**Choice of a crystal among crystals of space group P6/mmm that contain silicon by lattice parameter a**

Among 11 crystals of space group P6/mmm that contain silicon, which one reaches a lattice parameter a of 5.42 Å within 0.05 Å? PBEsol calculations in GPAW test one candidate at a time. The table lists the known mean atomic mass of every candidate.

| candidate | mean atomic mass (u) |
|---|---|
| MoSi2 | 50.7 |
| HfCo6Si6 | 53.9 |
| CaSi2 | 32.1 |
| LaIr3SiGe | 136.0 |
| ZrRu6Si6 | 66.6 |
| ZrFe6Si6 | 45.8 |
| SrSi2 | 47.9 |
| Si2Sn | 58.3 |
| BaSi2 | 64.5 |
| ZrNi6Si6 | 47.1 |
| LaCo3Si2 | 62.0 |

Among crystals of space group P6/mmm that contain silicon, a higher mean atomic mass has mostly gone with a larger lattice parameter a in earlier results, and the search uses this as a guide. The calculation for BaSi2 comes first and yields 4.11 Å. Since the value lies below the target, LaIr3SiGe is chosen next for its higher mean atomic mass of 136.0 u. It yields 5.60 Å. Too high, so the search moves to a lower mean atomic mass. The choice is ZrRu6Si6, with 66.6 u, which gives 5.30 Å. No untried candidate has a mean atomic mass between 66.6 u and 136.0 u, the range in which the results and the search rule place the wanted crystal. The search therefore stops without a find. Of the crystals computed, ZrRu6Si6 came closest, at 5.30 Å.